A target density of states near the Fermi level among crystals of space group Pm-3m

Target: a density of states near the Fermi level of 0.56 states/eV per atom, within 0.02 states/eV per atom, among 10 crystals of space group Pm-3m. Candidates were calculated one by one with LDA (VWN) in FLEUR MaX-R8.1. The crystal structures had been relaxed beforehand with r2SCAN. For all candidates the mean atomic mass is already available:

| candidate | mean atomic mass (u) |
|---|---|
| Bi | 209.0 |
| Mg3CuO4 | 25.1 |
| Hf4CN3 | 96.0 |
| Sb | 121.8 |
| Hf4BC3 | 95.1 |
| Sn | 118.7 |
| ZrTi3N4 | 36.4 |
| Sc3ZrN4 | 35.3 |
| ZrHf3N4 | 85.3 |
| ZrNb3N4 | 53.2 |

For crystals of space group Pm-3m, earlier results show that a higher mean atomic mass mostly goes with a higher density of states near the Fermi level. The choice of candidate follows this.

1. The search starts with ZrNb3N4, giving 0.48 states/eV per atom.
2. The value is too low, so the next candidate, ZrHf3N4, has a higher mean atomic mass (85.3 u). It yields 0.31 states/eV per atom.
3. The rule of thumb fails for ZrHf3N4, whose result moved away from the target. Clearly the mean atomic mass is not the whole story, and the search continues. Since the value falls short, we chose Bi, with a higher mean atomic mass of 209.0 u, and obtained 0.56 states/eV per atom.

This crystal matches the target of 0.56 states/eV per atom, and the search stops.